# On the share of Zn replaced by Be required for a given volume per atom of ZnSe (zinc blende)

Calculations with LDA, performed in VASP, are used to determine the share of Zn replaced by Be at which ZnSe (zinc blende) attains a volume per atom of 20.2 Å³, to within 0.3 Å³. The set of settings at which calculations were possible is limited to 0, 25, 50, 75 and 100 %.

Calculated at 100 %, the value is 16.5 Å³. A value that is too low at an extreme setting leaves only one direction open. Accordingly, 75 % was examined next, and it gave 17.8 Å³.

A straight line through the preceding two runs meets the target at approximately 29 %. Since 25 % is the nearest setting available, the calculation is made there, giving 20.3 Å³. Since this agrees with the target of 20.2 Å³ to within the tolerance, the search concludes after three runs.